Selecting among crystals of space group C2/m by band gap

The aim is to find, among 8 crystals of space group C2/m, one whose band gap equals 3.134 eV within 0.200 eV. Candidates are calculated one at a time with SCAN, using VASP. The crystal structures had been relaxed with PBEsol before these calculations.

For each candidate, the mean atomic mass is available in advance, as listed below.

```
candidate   mean atomic mass (u)
TiO2                        26.6
Ge2SeS                      64.1
ScGaO3                      32.5
W3MoSi8                     72.7
ScInO3                      41.6
TiMnSi2Pb2                  95.6
HfMnSi2Pb2                 117.3
ScAlO3                      24.0
```

For crystals of space group C2/m, earlier results indicate that the band gap is mostly smaller where the mean atomic mass is higher. This trend guides the search. Ge2SeS is calculated first and gives a band gap of 0.000 eV. Being below the target, the result calls for a lower mean atomic mass. The next candidate, TiO2 at 26.6 u, gives 3.179 eV. This crystal is therefore the one sought, found after two runs.